Which of the crystals of four elements has the longitudinal speed of sound I want?

The aim is a crystal with a longitudinal speed of sound of 6.4 km/s, within 0.1 km/s, chosen from 13 crystals of four elements. Candidates are calculated one by one with r2SCAN in the unnamed plane-wave code.

The table below lists the volume per atom of every candidate, taken from earlier calculations.

| candidate | structure | volume per atom (Å³) |
|---|---|---|
| WMoSiGe3 | Amm2 | 14.6 |
| LuYTa2O8 | C2 | 12.0 |
| AlGa3In2N6 | P3m1 | 12.6 |
| ZrHfNb2N4 | P-6m2 | 11.2 |
| SrCaTi2O6 | Fm-3m | 11.7 |
| Al2GaSbAs2 | P3m1 | 25.0 |
| Ga4GeSb2Se | I-42m | 26.3 |
| Sr2FeRuO6 | Fm-3m | 12.1 |
| In5AsP3N | Imm2 | 23.8 |
| Ga2In2SbP3 | Cmm2 | 25.0 |
| GaIn3SbP3 | R3m | 26.4 |
| ZnAg2SnS4 | I-42m | 22.9 |
| Al3Ga2InAs6 | P31m | 23.7 |

For crystals of four elements, I know from earlier results that the longitudinal speed of sound mostly falls as the volume per atom rises. Where I need a lower longitudinal speed of sound, I pick a candidate whose volume per atom is larger.

Starting with Al2GaSbAs2, I get 5.2 km/s. That is too low, so I turn to a crystal with a smaller volume per atom: ZnAg2SnS4, at 22.9 Å³. It gives 4.2 km/s. The rule of thumb does not hold for ZnAg2SnS4, whose result moved away from the target. Evidently the volume per atom is not everything. The search goes on. Since the value lies below the target, I choose a crystal with a smaller volume per atom. This is AlGa3In2N6 (12.6 Å³), which gives 6.9 km/s. From a linear estimate based on the last two results, the target should lie near a volume per atom of 14.5 Å³. The closest remaining candidate is WMoSiGe3 (14.6 Å³). It gives 6.4 km/s. The result lies within the tolerance of the target, which makes this the crystal I wanted.